## The volume per atom across crystals of three elements and the crystal closest to a target

Out of 11 crystals of three elements, we want the one with a volume per atom of 12.47 Å³, within 0.40 Å³. Candidates are calculated in turn with r2SCAN, using the unnamed code. For all candidates the mean atomic mass is known in advance:

| candidate | mean atomic mass (u) |
|---|---|
| Lu3YO6 (Cm) | 71.0 |
| La5LuO9 (Cm) | 67.6 |
| Li2SO4 (Fddd) | 15.7 |
| NaLiC2 (Imm2) | 13.5 |
| Ge3Se2S (C2/m) | 68.0 |
| Ca2SnO4 (Pbam) | 37.6 |
| ZnBeS2 (Pmc2_1) | 34.6 |
| Si4GeC3 (P-4m2) | 27.6 |
| V2InN (P6_3/mmc) | 57.7 |
| Ni2SiGe (Pmc2_1) | 54.5 |
| In3AsP2 (I-4m2) | 80.2 |

In earlier results for crystals of three elements, the volume per atom was mostly larger where the mean atomic mass was higher. This tells us which candidate to try next.

1. Starting with Lu3YO6, we get 12.89 Å³.
2. Above the target, so a lower mean atomic mass is next: Ge3Se2S with 68.0 u. Result: 21.34 Å³.
3. The result for Ge3Se2S moved away from the target, against the rule of thumb, so mean atomic mass is not all that counts. We continue. Since that is too high, we choose Si4GeC3, with a lower mean atomic mass of 27.6 u, and obtain 12.39 Å³.

So this crystal is the one we were looking for.